Screening films that contain yttrium by ionisation energy

Goal: among 12 films that contain yttrium, one with an ionisation energy of 7.57 eV, within 0.10 eV. Candidates run one by one with r2SCAN+rVV10 in the unnamed code.

From earlier calculations, the candidates have the following band gaps.

| candidate | crystal structure | film | band gap (eV) |
|---|---|---|---|
| YPtSb(110) | half-Heusler | 4.6 Å | 0.184 |
| YScInN3(110) | I4mm | 4.7 Å | 0.933 |
| YSc2In2N5(010) | Imm2 | 4.6 Å | 1.346 |
| Y2Si2O7(110) | C2/m | 5.4 Å | 4.269 |
| Y2ZnNiO6(11-20) | R-3 | 5.4 Å | 0.659 |
| Y2ScGaN4(11-20) | R3m | 8.2 Å | 0.983 |
| YPO4(110) | I4_1/amd | 4.9 Å | 5.029 |
| LaY4N5(11-20) | R-3m | 3.5 Å | 1.011 |
| YVO4(101) | I4_1/a | 13.7 Å | 3.330 |
| LaY3O6(11-20) | P3m1 | 7.4 Å | 3.201 |
| Y2O3(0001) | R-3c | 5.1 Å | 2.553 |
| Ba2YNbO6(110) | Fm-3m | 12.0 Å | 2.842 |

In earlier results for films that contain yttrium, the ionisation energy is mostly higher when the band gap is larger. This is used to pick candidates. YPtSb(110) first: 3.50 eV. The value lies below the target, and a candidate with a larger band gap is taken: Y2Si2O7(110) (4.269 eV), which gives 6.34 eV. The result is too low, so YPO4(110) follows, its band gap larger at 5.029 eV. Result 7.63 eV. Done: YPO4(110) gives 7.63 eV, in three runs.